We are looking for a crystal among 11 crystals of space group P-6m2 whose Fermi velocity is 6.1 ×10⁵ m/s to within 0.1 ×10⁵ m/s. The Fermi velocity is calculated for one candidate after another, using MS2 in VASP 6.6.1. Keep in mind that a different method, PBE, was used to relax the crystal structures before these calculations were done. Here are the candidates with their mean atomic mass, which is known in advance.

```
candidate  mean atomic mass (u)
NbMoN2                    54.22
VMoN2                     43.73
MnMoN2                    44.73
WMoN2                     76.95
Zr2NCl                    57.98
AlCo2Cu                   52.10
TaMoN2                    76.23
AlCo2Ni                   50.89
Ti2BrN                    47.41
AlCo2Ag                   63.18
Mn2PbSb                  109.71
```

To choose among the candidates, we relied on a trend seen in earlier results for crystals of space group P-6m2: a higher mean atomic mass mostly goes with a higher Fermi velocity.

The calculation for TaMoN2, the first candidate, gives 4.5 ×10⁵ m/s. The result is below the target. Following the rule of thumb, we turn to a higher mean atomic mass and try Mn2PbSb (109.71 u), which gives 6.1 ×10⁵ m/s. So this is the crystal that was sought, and the search ends at this point.